I ask at which share of Hg replaced by Be the volume per atom of HgS (zinc blende) reaches 13.94 Å³, within 0.60 Å³, and answer it with PBEsol calculations in VASP. Calculations can be done at 0, 25, 50, 75 and 100 % and at no other settings.

Beginning with 75 %, I get 16.70 Å³. Too high. To find the direction I need a second point, and at 100 % I obtain 14.18 Å³. The result falls inside the tolerance, and I stop the search at this point.